Screening crystals that contain lithium for a target refractive index

PBEsol calculations in the unnamed code, one candidate at a time, seek a refractive index of 2.027 (within 0.040) among 12 crystals that contain lithium.

The band gap of each candidate is known from earlier calculations:

| candidate | structure | band gap (eV) |
|---|---|---|
| Li2MgZrO4 | I-4m2 | 3.1 |
| LiInS2 | Pna2_1 | 2.2 |
| ThLi2N2 | P-3 | 2.1 |
| Cs2LiYCl6 | Fm-3m | 4.8 |
| LiAgCl2 | Pmmn | 2.0 |
| LiAl3As2Se2 | P-4m2 | 1.8 |
| Li2ZnGeTe2Se2 | P1 | 1.3 |
| LiTaCu2Se4 | P-42m | 1.5 |
| LiCSN | R3m | 4.3 |
| Li2Ga2SeS3 | C2 | 2.7 |
| LiH2N | Fddd | 3.2 |
| LiCl | rock salt | 6.3 |

Among crystals that contain lithium, those with a larger band gap have mostly had a lower refractive index in earlier results, and the choice of candidates follows this.

First candidate: LiInS2, giving 2.256. To bring the value down, Li2MgZrO4 with a larger band gap (3.1 eV) is calculated next: 2.010. With the result inside the tolerance of the target, this crystal is the one sought. The search took two runs.